A search of crystals that contain indium for a given effective hole mass

The question in this section is which of 12 crystals that contain indium has an effective hole mass of 0.159 mₑ, to within 0.007 mₑ. The effective hole mass was calculated one candidate at a time with PBE+D3 in GPAW. The geometries come from an earlier relaxation with PBE+D3(BJ).

The table below lists the band gap of each candidate, taken from earlier calculations.

\begin{tabular}{lrr}
\hline
candidate & structure & band gap (eV) \\
\hline
GaIn2Se3 & Cm & 0.41 \\
Ga4In4Se5S3 & P3m1 & 0.60 \\
In6Se5S & Cm & 0.39 \\
In4Se3S & Cm & 0.43 \\
In2SeS & P-1 & 0.72 \\
GaInTeSe & R3m & 0.37 \\
Ga3InTeSe3 & P3m1 & 0.38 \\
GaInS2 & R3m & 0.94 \\
Ga3InSe3S & P3m1 & 0.69 \\
GaIn3Se3S & P3m1 & 0.39 \\
In2SeS & R3m & 0.55 \\
In2SbBr & Cm & 0.37 \\
\hline
\end{tabular}

Earlier results for crystals that contain indium show that those with a larger band gap mostly have a larger effective hole mass, and this was used to guide the choice of candidates.

The search started with Ga4In4Se5S3, giving an effective hole mass of 0.254 mₑ. The value is above the target, so the next candidate has a smaller band gap. This is In4Se3S (0.43 eV), which gives 0.156 mₑ. The result is within the tolerance of the target, which means this is the crystal being looked for. The search took two runs.